The band gap of crystals that contain lithium and a search for a target value

The question here is which of 10 crystals that contain lithium has a band gap of 3.64 eV, within 0.10 eV. The band gap is calculated one candidate at a time with HSE06 in VASP. The crystal structures used here had been relaxed beforehand with a different method, PBEsol. For every candidate, the mean atomic mass is already available, as shown below.

\begin{tabular}{lrr}
\hline
candidate & structure & mean atomic mass (u) \\
\hline
CaLi2Ta2O7 & I4/mmm & 43.99 \\
Li2AlGaSe4 & Pc & 53.31 \\
LiSbSeO & R3m & 55.92 \\
Li2AgCl3 & Immm & 38.02 \\
Li3GaPbTe4 & P-43m & 89.79 \\
LiO & C2/m & 11.47 \\
Rb3LiGe4 & Pnma & 69.23 \\
LiCdCl3 & cubic perovskite & 45.14 \\
Li4ZrO4 & Cmcm & 20.33 \\
Li2MoSnO6 & R3 & 32.45 \\
\hline
\end{tabular}

Earlier results for crystals that contain lithium show that those with a higher mean atomic mass mostly have a lower value of the band gap. This was used to guide the choice of candidates.

The search starts with Li2AlGaSe4, which gives 3.45 eV. This is too low, so the next candidate has a lower mean atomic mass: LiCdCl3, with 45.14 u. It gives 3.32 eV. The result for LiCdCl3 moved away from the target, against the rule of thumb, so the mean atomic mass is not all that counts. The search goes on from here. Since the result is below the target, a crystal with a lower mean atomic mass is chosen next. This is CaLi2Ta2O7, whose mean atomic mass is 43.99 u, and it gives 3.59 eV. This matches the target of 3.64 eV within the tolerance, so the search among the crystals ends here.